# Young's modulus across crystals of space group P-4m2: finding a suitable candidate

This search covers 10 crystals of space group P-4m2. The goal is a Young's modulus of 191.6 GPa within 6.0 GPa, and candidates are calculated one after another using PET-OMat-S in UPET 0.3.1. From earlier calculations, the mean nearest-neighbour distance of each candidate is already known:

| candidate | mean nearest-neighbour distance (Å) |
|---|---|
| Zn2SeS | 2.40 |
| Co2Ni3Cu3 | 2.49 |
| SiC3 | 1.70 |
| Si11Sn | 2.39 |
| Hf4Ti2SiGeO16 | 1.82 |
| HgZnTe2 | 2.74 |
| HfNbO4 | 2.08 |
| Al3Sb2As | 2.61 |
| Co4Ni3Cu | 2.46 |
| Li12WMoN8 | 1.98 |

For crystals of space group P-4m2, previous results indicate that the Young's modulus mostly falls as the mean nearest-neighbour distance rises: a larger mean nearest-neighbour distance tends to mean a lower Young's modulus. The choice of candidate follows this trend. First up is HgZnTe2, with a calculated Young's modulus of 44.4 GPa. Since the value is too low, the next choice is Si11Sn, whose mean nearest-neighbour distance of 2.39 Å is smaller. It yields 131.8 GPa. A straight line through the last two results suggests a mean nearest-neighbour distance near 2.15 Å. HfNbO4, at 2.08 Å, is the nearest remaining candidate and yields 182.6 GPa. According to a straight line through the two most recent results, the target corresponds to a mean nearest-neighbour distance of about 2.03 Å. The candidate closest to this value is Li12WMoN8, with 1.98 Å, and it produces 168.2 GPa. With Li12WMoN8, the value moved further from the target, which the rule of thumb did not predict. Mean nearest-neighbour distance alone is not enough, so we keep searching. To bring the value up toward the target, we try a smaller mean nearest-neighbour distance. Hf4Ti2SiGeO16, at 1.82 Å, gives 192.0 GPa. That meets the requirement, and this crystal is the one the search was after. The search took five runs.